### Which of the crystals of space group Im-3m has the wanted mean nearest-neighbour distance?

Which of 12 crystals of space group Im-3m has a mean nearest-neighbour distance of 2.490 Å, within 0.010 Å? The mean nearest-neighbour distance is calculated with EAM in LAMMPS 22 Jul 2025, one candidate at a time.

The mean atomic mass of each candidate is already known and is listed below:

| candidate | mean atomic mass (u) |
|---|---|
| ZrCu4Pd3 | 83.08 |
| TiMo7 | 89.94 |
| TaAg4W3 | 145.49 |
| Al4NiPt3 | 93.98 |
| Fe7Ni | 56.20 |
| Fe4Co3Pd | 63.32 |
| CoW7 | 168.23 |
| Fe4Co3Ni | 57.36 |
| Ti5W3 | 98.86 |
| AlFe3Co4 | 53.78 |
| Au5W3 | 192.05 |
| Au7W | 195.33 |

The choice is guided by earlier results for crystals of space group Im-3m, where a larger mean nearest-neighbour distance is mostly found together with a higher mean atomic mass.

1. First, CoW7 is calculated, giving 2.724 Å.
2. Too high. A lower mean atomic mass is needed, so TiMo7 (89.94 u) is next, giving 2.738 Å.
3. The result for TiMo7 moved away from the target, against the rule of thumb, so mean atomic mass is not all that counts. The search goes on. Since the result is too high, we pick a crystal with a lower mean atomic mass, namely AlFe3Co4 (53.78 u), and get 2.477 Å.
4. Taking a straight line through the last two points, the target falls at a mean atomic mass of about 55.58 u. Nearest among the rest is Fe7Ni at 56.20 u, giving 2.478 Å.
5. Since the result is too low, we pick a crystal with a higher mean atomic mass, namely Fe4Co3Pd (63.32 u), and get 2.486 Å.

Here the search ends, since this is the crystal we wanted.